We search 10 crystals that contain aluminium for a minimum direct gap of 2.049 eV, within 0.100 eV, and calculate the minimum direct gap for one candidate at a time with PBE in GPAW. Each candidate's volume per atom is known from earlier calculations. The values are as follows.

\begin{tabular}{lrr}
\hline
candidate & structure & volume per atom (Å³) \\
\hline
Al4AsP3 & Amm2 & 21.561 \\
AlBiSe3 & R3c & 25.808 \\
ZnAl2O4 & spinel & 9.808 \\
Ga3AlN4 & P3m1 & 11.808 \\
AlGaO3 & R3c & 9.516 \\
AlBiO3 & R-3c & 11.116 \\
Al4Sb3P & P-43m & 27.494 \\
Al2AsP & Pmn2\_1 & 22.209 \\
Al2BAsP2 & I-4m2 & 18.430 \\
AlH2F & P4/mmm & 10.720 \\
\hline
\end{tabular}

To choose the next candidate, I rely on earlier results for crystals that contain aluminium: those with a larger volume per atom mostly have a smaller minimum direct gap.

The first candidate is AlH2F, and its minimum direct gap is 3.813 eV. With the result above the target, we turn to a larger volume per atom. The candidate Al2AsP has a volume per atom of 22.209 Å³ and gives 1.425 eV. From a linear estimate based on the last two results, we expect the target near a volume per atom of 19.207 Å³. The nearest remaining candidate is Al2BAsP2, at 18.430 Å³, which yields 0.827 eV. For Al2BAsP2, the result departs from the target, which the rule of thumb does not predict. Other factors besides the volume per atom play a role, so we continue. Since the last value is too low, the next candidate is AlBiO3, with a smaller volume per atom of 11.116 Å³. We obtain 2.684 eV. The last two results suggest, by a straight line, a volume per atom of about 13.617 Å³ for the target. Among the candidates left, Ga3AlN4 (11.808 Å³) is nearest, and its result is 2.034 eV. That is close enough to 2.049 eV, and the search ends with this crystal.